### Locating the share of S replaced by Se at which Mo4Te5S3 (Cm) attains a target band gap

The aim is to find the share of S replaced by Se that brings the band gap of Mo4Te5S3 (Cm) to 0.52 eV with a tolerance of 0.01 eV. Calculations are carried out at the r2SCAN+rVV10 level in VASP 6.6.1. The search is restricted to the discrete settings 0, 33.3, 66.7 and 100 %.

The first calculation, at 33.3 %, gives 0.50 eV.

With the result too low and only one point available, the trend cannot be inferred, so we also calculate at 100 %, obtaining 0.69 eV.

With the target bracketed by 33.3 % and 100 %, the next calculation is performed at 66.7 %, giving 0.52 eV.

The result agrees with 0.52 eV to within the tolerance, so the search ends here, after three runs in total.